For ZnCd2S3 (Imm2), the band gap depends on the pressure. The search seeks a band gap of 1.35 eV, within 0.01 eV. The calculations use the unnamed code with PBE. Calculations are available only at 0, 1.5, 3 and 6 GPa.

At 0 GPa, the first result is 1.24 eV.

A result that is too low at an extreme setting leaves settings on one side only. The search therefore continued with 1.5 GPa. This run gave 1.30 eV.

By a linear estimate, the target lies at about 2.8 GPa. The run is made at 3 GPa, the nearest possible setting. It yields 1.35 eV.

This is within the tolerance, and the search ended.